The aim of this search is a formation energy of -0.3473 eV/atom within 0.0800 eV/atom among 16 crystals that contain zinc. The formation energy of each candidate was calculated individually with MACE-MPA-0+D3(BJ) in MACE 0.3.16.

Each candidate's mean atomic mass is known in advance, as shown in the table below.

| candidate | mean atomic mass (u) |
|---|---|
| MgZnH4O4 (P2/m) | 16 |
| La2HfZnO6 (Fm-3m) | 62 |
| La2ZnSnO6 (Fm-3m) | 56 |
| Mg2Zn3HgS6 (P3m1) | 53 |
| Zn3Se2S (Cmc2_1) | 64 |
| Mg3Zn2Se5 (I4/mmm) | 60 |
| Mg2Zn5O7 (R3m) | 35 |
| ZnTe (zinc blende) | 96 |
| CaZn2O3 (P3m1) | 36 |
| Zn2CdHgS4 (Pm) | 72 |
| Zn3Cd2HgS6 (Pm) | 68 |
| Zn2Al2GaInO8 (C2/m) | 36 |
| Zn4TeSe3 (R3m) | 78 |
| MgZnTe2 (R3m) | 86 |
| Mg3ZnSe4 (P3m1) | 57 |
| ZnCd3Se2S2 (Cmm2) | 78 |

In earlier results for crystals that contain zinc, the ones whose mean atomic mass is higher mostly have a formation energy that is higher. This trend, which I apply only within crystals that contain zinc, guided the choice.

The formation energy of CaZn2O3, the first candidate, is -1.9743 eV/atom. Because this is too low, I picked Zn4TeSe3 next, with a higher mean atomic mass (78 u). The calculation yields -0.5923 eV/atom. A linear estimate from the last two points gives a mean atomic mass of about 85 u, so I chose MgZnTe2, whose mean atomic mass of 86 u is the nearest among the remaining candidates. This gives -0.5795 eV/atom. To raise the result, I turned to ZnTe, which has a higher mean atomic mass of 96 u. Its result is -0.3835 eV/atom. With this result, the crystal meets the target value -0.3473 eV/atom, and no further candidates were needed.